Using optB88-vdW in VASP 6.6.1, we calculate the effective electron mass of 11 crystals that contain aluminium one at a time until one lies within 0.010 mₑ of 0.225 mₑ. These calculations start from structures relaxed with PBEsol.

The table below lists the band gap of each candidate from earlier calculations.

| candidate | band gap (eV) |
|---|---|
| Al5InAs6 (Pmm2) | 1.3 |
| Al2O3 (C2/m) | 4.7 |
| AlGa2InO6 (R3) | 2.8 |
| Al5As3P2 (R3m) | 1.4 |
| Sc3Al2N5 (C2/m) | 0.5 |
| LuYAl2O6 (P4/mmm) | 3.0 |
| Sc2AlGaO6 (P-6m2) | 3.3 |
| ScAlN2 (Pna2_1) | 2.6 |
| LuAl2GaO6 (C2/m) | 3.8 |
| YAl2Ga2InN6 (Cm) | 1.7 |
| YAl3Ga3InN8 (Pm) | 2.0 |

Earlier results for crystals that contain aluminium suggest a rule. Those with a larger band gap mostly show a larger effective electron mass, and this steers the choice. The search begins with Al5As3P2, which gives 0.338 mₑ. The result exceeds the target. We pick a crystal with a smaller band gap, Al5InAs6 at 1.3 eV, and obtain 0.221 mₑ. The search ends with this crystal, which meets the target after two runs.